**Crystals that contain sodium: a search on band gap**

Which of 10 crystals that contain sodium gives a band gap of 2.5 eV? We accept results within 0.2 eV. Calculations use HSE06@PBE in GPAW, one candidate at a time. The crystal structures were relaxed beforehand with PBEsol. For all candidates, the mean atomic mass is known in advance:

| candidate | mean atomic mass (u) |
|---|---|
| Na2CdCl4 (Pbam) | 43 |
| NaSbTeSe (R3m) | 88 |
| Na4H3Cl (Pm-3m) | 16 |
| Na2In3AgS6 (C2/m) | 58 |
| NaTlSb2Se4 (C2/m) | 98 |
| NaLaO2 (R-3m) | 48 |
| NaRhO2 (R-3m) | 39 |
| NaLaSe2 (R-3m) | 80 |
| NaSr2AsI2 (P-6m2) | 88 |
| KNa2TlF6 (Fm-3m) | 40 |

In earlier results for crystals that contain sodium, candidates whose mean atomic mass is higher mostly have a band gap that is smaller. We rely on this when choosing.

The first candidate is NaSr2AsI2. Its band gap comes out as 1.6 eV.

The result is below the target. The next candidate should have a lower mean atomic mass. We take Na2In3AgS6, whose mean atomic mass is 58 u, and get 1.9 eV.

Below target. The next choice is NaLaO2, with a lower mean atomic mass of 48 u. Its result is 5.5 eV.

Status: finished, no crystal found. From the results and the search rule, the wanted crystal would need a mean atomic mass from 48 u to 58 u. No remaining candidate has a mean atomic mass in that span. The closest value was the one for Na2In3AgS6, at 1.9 eV.